For SiGe2Sn (R3m), which biaxial strain in the (0001) plane gives a density of 4.774 g/cm³, within 0.020 g/cm³? Each run is a PBEsol calculation in GPAW 26.7.0. The calculations can be done at -3, -1.5, 0, +1.5 and +3 % and at no other setting.

The search begins at 0 %, with a result of 4.882 g/cm³.

Because stretching a crystal usually lowers its density and the current value is too high, the next setting to try is +3 %. This yields 4.662 g/cm³.

By a linear estimate the target lies near +1.5 %. The nearest setting available is +1.5 %. Result: 4.771 g/cm³.

The tolerance is met. The search stops here.

The runs described so far are listed below in order.

```
strain (%)  density (g/cm³)
0                     4.882
3                     4.662
1.5                   4.771
```